Picking one of the crystals of space group Imm2 by its lattice thermal conductivity at 300 K

The question was which of 12 crystals of space group Imm2 had a lattice thermal conductivity at 300 K of 17.9 W/(m K), within 1.0 W/(m K). I calculated the lattice thermal conductivity at 300 K for one candidate at a time with PET-OMAD-S in UPET. The Debye temperature of each candidate was already known from earlier calculations:

| candidate | elastic Debye temperature (K) |
|---|---|
| ZnCdHgSe3 | 188.8 |
| MgCd2S3 | 237.6 |
| Si9Sn | 460.5 |
| Ga5SbAs4 | 298.2 |
| AlIn2Sb3 | 215.0 |
| Cd2HgSeS2 | 178.0 |
| In5SbAs4 | 220.0 |
| Al5SbAs4 | 343.2 |
| Si9Pb | 404.7 |
| AlIn2As3 | 258.4 |
| B3SbAsP | 589.8 |
| Al2InAs3 | 300.5 |

Among crystals of space group Imm2, earlier results showed Debye temperature and lattice thermal conductivity at 300 K mostly rising together: a higher Debye temperature usually meant a higher lattice thermal conductivity at 300 K. This guided the choice. First I calculated Cd2HgSeS2. Its lattice thermal conductivity at 300 K was 1.8 W/(m K). That was too low, so I took a crystal with a higher Debye temperature next: In5SbAs4, with a Debye temperature of 220.0 K. It gave 9.4 W/(m K). The last two points, on a straight line, pointed to a Debye temperature of about 267.0 K. Among the remaining crystals, AlIn2As3 with 258.4 K was closest. It gave 13.0 W/(m K). A linear estimate from the previous two results put the target at a Debye temperature near 310.7 K. Next was Al2InAs3, whose Debye temperature of 300.5 K was the closest left, and it came out at 17.8 W/(m K). With this crystal inside the tolerance, the search was complete after four runs.